Adjustment of the density of ZnCdSnO4 (Pmma) by variation of strain along [001] under uniaxial stress

The aim is to find the strain along [001] under uniaxial stress at which the density of ZnCdSnO4 (Pmma) reaches 6.322 g/cm³, within 0.006 g/cm³. This is determined by calculations with SevenNet-l3i5 in SevenNet 0.13.0. Only the settings -1.5, 0, +1.5 and +3 % can be used for the runs.

Starting at 0 % gave 6.360 g/cm³. As the result is too high and stretching a crystal usually lowers its density, the search was moved accordingly. With +1.5 %, 6.332 g/cm³ was obtained. The change was in the right direction but insufficient, and +3 % was therefore tried next, yielding 6.304 g/cm³. No setting meets the target. The target of 6.322 g/cm³ lies between the results for the neighbouring settings +1.5 % and +3 %, but neither is within the tolerance. The closest result, 6.332 g/cm³, was obtained with +1.5 %. Linear interpolation between the two results reaches the target at about +2.0 %.